## Tuning the pressure of Nb (bcc) through the volume per atom

For Nb (bcc), the volume per atom is varied until the pressure reaches 17 GPa within 2 GPa, with each run calculated by RPBE in VASP. At settings other than 16.967, 17.705, 18.258, 19.18, 19.918 and 20.656 Å³, no runs could be done.

The first run, at 17.705 Å³, gives 7 GPa.

Up to this point the value was too low. It is known that a smaller volume means a higher pressure, so the search moved to 16.967 Å³ and obtained 16 GPa.

This meets the target within the tolerance, which ended the search.